This section finds, by PBEsol calculations in VASP, the pressure at which the Fermi velocity of GaCu2Ir (Heusler) comes within 0.02 ×10⁵ m/s of 7.12 ×10⁵ m/s. Calculations are available only at 0, 5, 10, 15 and 20 GPa.

An initial calculation at 5 GPa gives 6.92 ×10⁵ m/s. The result lies below the target. To find out which way the value moves, a run at 15 GPa is made, giving 7.13 ×10⁵ m/s. This meets the target: at 15 GPa, the value is 7.13 ×10⁵ m/s. The search took two runs. Exactly 7.12 ×10⁵ m/s corresponds, by interpolation between the runs, to about 14.52 GPa.